Finding the strain along [001] under uniaxial stress that gives Mg5Zn2O7 (I4/mmm) a target volume per atom

For Mg5Zn2O7 (I4/mmm), we look for the strain along [001] under uniaxial stress at which the volume per atom comes to 9.442 Å³ within 0.010 Å³. All runs use rigid-ion Morse and are done in LAMMPS. Runs can be done at -2.4, -1.2, 0, +1.2 and +2.4 %, but not at any setting in between or beyond.

At 0 %, the first result is 9.392 Å³. Physics helps here: stretching a crystal usually gives it more volume. As the current value is too low, we move to +2.4 %. The result is 9.502 Å³. Drawing a straight line through the last two points puts the target near +1.1 %, so we run at +1.2 %, the closest setting available, and get 9.446 Å³. That falls close enough to 9.442 Å³, and the search is done.

Here is the full list of runs, kept in the order in which we made them.

| strain (%) | volume per atom (Å³) |
|---|---|
| 0 | 9.392 |
| 2.4 | 9.502 |
| 1.2 | 9.446 |